Using VASP 6.6.1 with PBE, we locate the strain along [100] under uniaxial stress at which GaAlP2 (P-4m2) reaches a volume per atom of 20.81 Å³ to within 0.02 Å³. The available settings are limited to -0.8, 0, +0.8 and +1.6 %.

We start at 0 % and obtain 20.86 Å³.

We know that stretching a crystal usually gives it more volume. As the present value is too high, the search continues with -0.8 % and obtains 20.77 Å³.

The search ends without a match. The neighbouring settings -0.8 % and 0 % bracket the target of 20.81 Å³, yet both results lie outside the tolerance. -0.8 % comes closest, at 20.77 Å³, and a straight line between the two results crosses the target near -0.44 %.